Which pressure yields a lattice parameter a of 2.5899 Å (within 0.0020 Å) for Zn (hcp)? We answer with vdW-DF-cx calculations in SIESTA 5.4.2. Only 0, 2, 4, 6 and 8 GPa are available as settings for the runs.

The first run, at 4 GPa, gives 2.5832 Å. The current result is too low. We use the fact that pressure usually shortens the lattice parameters and choose 0 GPa as the next setting. This run gives 2.6124 Å. Between 0 GPa and 4 GPa the value crosses the target, so we pick 2 GPa. The result is 2.5892 Å. The result meets the target 2.5899 Å within the tolerance, and we stop here after three runs. Between the runs, an interpolation places the exact value of 2.5899 Å near 1.94 GPa.